### Tuning the lattice parameter c of NbP (I4_1md) by share of Nb replaced by Ta

NbP (I4_1md), lattice parameter c. Want 11.4113 Å, within 0.0007 Å. Will scan share of Nb replaced by Ta. PBE calculations in GPAW. Settings are limited to 0, 25, 50, 75 and 100 %. Other values cannot be run.

Initial setting 100 %. Got 11.4092 Å.

Too low at the first run, which sat at the edge of the settings. So we can only go one way. The next run uses 50 %. Result: 11.4157 Å.

By a straight line through the last two points, the target lies at about 84 %. The run at 75 %, the closest setting available, gives 11.4125 Å.

None of the settings gives a result within the tolerance. The target, 11.4113 Å, lies between the results of the neighbours 75 % and 100 %. 75 % is nearest, with 11.4125 Å. A straight line between them gives about 84 % at the target.